Which of 12 zinc-doped crystals has a maximum gap near the Fermi level of 4.52 eV, give or take 0.20 eV? To answer this, we calculate the maximum gap near the Fermi level of one candidate after another, using r2SCAN in the unnamed plane-wave code.

For every candidate the change in volume per atom is known from earlier calculations, and the table below summarises these values.

```
candidate    crystal structure                      defect  change in volume (%)
AlBN2                   Pmc2_1  Zn-doped, cell of 64 atoms                   2.1
TaInO4                    P2/c  Zn-doped, cell of 24 atoms                  -1.5
NbAlO4                    Pbcn  Zn-doped, cell of 48 atoms                   1.2
Ga3InN4                 P6_3mc  Zn-doped, cell of 32 atoms                   0.3
Ga2HgS4                    I-4  Zn-doped, cell of 35 atoms                  -1.8
NaLi4F5                 I4/mmm  Zn-doped, cell of 50 atoms                   4.0
PbTe                 rock salt  Zn-doped, cell of 32 atoms                   0.6
Al2Ga4P5N                   C2  Zn-doped, cell of 36 atoms                   0.0
Al6Ge5                    R-3c  Zn-doped, cell of 44 atoms                  -0.2
CdTe                  wurtzite  Zn-doped, cell of 36 atoms                  -1.1
BN                 zinc blende  Zn-doped, cell of 54 atoms                   3.0
CdAg2SnSeS3                 Cm  Zn-doped, cell of 32 atoms                  -0.4
```

Since earlier results for zinc-doped crystals show that those with a larger change in volume per atom mostly have a larger maximum gap near the Fermi level, we let the change in volume per atom guide our choice. The calculation for Zn-doped Al6Ge5, our first candidate, yields 0.58 eV. Since we are below the target, the next candidate should have a larger change in volume per atom. We choose Zn-doped NaLi4F5, whose change in volume per atom is 4.0 %, and get 5.55 eV. A straight line through the last two results puts the target at a change in volume per atom of about 3.1 %. Nearest remaining: Zn-doped BN (3.0 %), which gives 4.47 eV. Zn-doped BN meets the target of 4.52 eV with 4.47 eV, after three runs.